For 14 crystals that contain silver, the maximum zone-centre phonon frequency without LO shift is computed candidate by candidate with SevenNet-l3i5 in SevenNet until one reaches 378.68 cm⁻¹ within 20.00 cm⁻¹.

Prior values of mean atomic mass for every candidate are given in the table below.

| candidate | mean atomic mass (u) |
|---|---|
| Li2Zn2AgAu (P-6m2) | 75 |
| Al3NiAg (P3m1) | 50 |
| CoAgSb4 (P2_1/c) | 109 |
| EuAgO2 (R-3m) | 73 |
| CuAgSn3 (P3m1) | 106 |
| RbIn6Ag4 (P-6m2) | 110 |
| Mn2AgAuAs2 (P-4m2) | 94 |
| Cu3Ag2Se4 (P-43m) | 80 |
| KAgMo2C2 (P-6m2) | 60 |
| GaCu2Ag4Si (R-3m) | 82 |
| ZnNiAgPd (Cm) | 85 |
| Al2Cu3Ag3 (R-3m) | 71 |
| CuAgIrRu (P4mm) | 116 |
| LiZrNbAg (Pmm2) | 75 |

For crystals that contain silver, a lower maximum zone-centre phonon frequency without LO shift is mostly found together with a higher mean atomic mass, according to earlier results. Candidates are chosen accordingly.

Starting with EuAgO2, the maximum zone-centre phonon frequency without LO shift is 506.46 cm⁻¹. The next candidate, Mn2AgAuAs2, has a higher mean atomic mass of 94 u, chosen because the last result was too high. Its result is 209.24 cm⁻¹. From a linear fit to the last two results, the target corresponds to a mean atomic mass near 82 u. GaCu2Ag4Si, at 82 u, is calculated next: 193.32 cm⁻¹. The value for GaCu2Ag4Si does not follow the expected dependence on mean atomic mass. The search proceeds with the remaining candidates. As the result falls short of the target, the next candidate should have a lower mean atomic mass. Li2Zn2AgAu, with 75 u, yields 397.87 cm⁻¹. The crystal therefore matches the target of 378.68 cm⁻¹ within tolerance, after four runs.